Find which of 13 crystals of space group R-3m that contain silicon has a density within 0.20 g/cm³ of 5.17 g/cm³. Each candidate is calculated in turn, using PBE in CP2K. The mean atomic mass, already known for each candidate, is listed below.

\begin{tabular}{lr}
\hline
candidate & mean atomic mass (u) \\
\hline
CoPtSi2Ge2 & 75.91 \\
Zr2SiC & 55.64 \\
NiIrSi4 & 60.54 \\
CoPtSi4 & 61.06 \\
CoNiSi2Ge2 & 53.18 \\
TiMoSi2 & 50.00 \\
ZrTaSi2 & 82.09 \\
Hf2SiC & 99.27 \\
Si3Sn2 & 64.33 \\
CoPdSi2Ge2 & 61.13 \\
NiPtSi4 & 61.02 \\
Hf3Si3N8 & 52.27 \\
Ti5SiN8 & 27.11 \\
\hline
\end{tabular}

Among crystals of space group R-3m that contain silicon, a higher mean atomic mass has mostly gone with a higher density in earlier results, and we use this to choose.

1. Candidate 1 is CoPdSi2Ge2, with a density of 6.43 g/cm³.
2. The value is too high. Moving to a lower mean atomic mass, TiMoSi2 (50.00 u) gives 5.19 g/cm³.

The result agrees with the target of 5.17 g/cm³ within the tolerance, so this is the crystal sought.